# Zn2TeSe (I-42d): matching a target effective hole mass by varying the share of Zn replaced by Mg

We searched for the share of Zn replaced by Mg that gave Zn2TeSe (I-42d) an effective hole mass of 0.272 mₑ, within 0.010 mₑ. The calculations used PBEsol in VASP. The available settings were 0, 25, 50 and 75 %. No others could be used.

We started at 50 %. The result was 0.341 mₑ. This was too high. With one run only, the direction was unknown. A run at 75 % gave 0.430 mₑ. The linear estimate from the last two runs was about 31 %. The nearest setting we could use was 25 %. There the value was 0.274 mₑ. That fell within the tolerance. No further run was needed.